Which of 11 crystals of 5 elements has a band gap of 3.4 eV, to within 0.1 eV? We calculate the band gap for one candidate at a time, using MS2 in GPAW. We start from structures that had already been relaxed with PBEsol. The mean atomic mass is already known for every candidate and is listed in the table below.

| candidate | mean atomic mass (u) |
|---|---|
| CsRbSiI5Br (Imm2) | 107 |
| CaAlSnBO6 (R3) | 29 |
| Cs2CdSnBr5Cl (Amm2) | 93 |
| MgZn2CdSe2S2 (P3m1) | 61 |
| BaSrZrHfO6 (F-43m) | 59 |
| Si4GeSn2PbC4 (Cm) | 56 |
| Al2In3BSb3P3 (P31m) | 72 |
| TaNbAl2Pb4O12 (I4/mmm) | 67 |
| ScInSiSnO7 (P1) | 38 |
| ZnCdWMoO8 (P2) | 49 |
| HfSiGeSnO8 (I-4m2) | 44 |

Earlier results for crystals of 5 elements show that mean atomic mass and band gap mostly move in opposite directions, so that a higher mean atomic mass tends to go with a smaller value of band gap. We use this to guide the choice among the candidates. The search opens with Si4GeSn2PbC4, whose band gap is 0.0 eV. We are below the target and therefore move to a lower mean atomic mass. For CaAlSnBO6, at 29 u, we find 3.4 eV. The result meets the condition, so this is the crystal sought, found after two runs.